Calculations with r2SCAN in the unnamed plane-wave code show at which pressure the shortest interatomic distance of CaTiO3 (cubic perovskite) comes to 1.846 Å, within 0.009 Å. We can compute results at -2, -1, 0, 3, 7, 15, 30, 50, 75 and 100 GPa, and at no other setting.

First, a run at 0 GPa. It gives 1.926 Å. A value that is too high calls for a change of setting. Since pressure usually brings the atoms closer together, the change went toward 15 GPa. This gave 1.884 Å.

A straight line through the last two runs reaches the target at about 28.6 GPa. The nearest available setting is 30 GPa. It gives 1.851 Å. This matches the target within the tolerance, so the search ends after three runs.

The table below lists all runs in the order they were made.

| pressure (GPa) | shortest distance (Å) |
|---|---|
| 0 | 1.926 |
| 15 | 1.884 |
| 30 | 1.851 |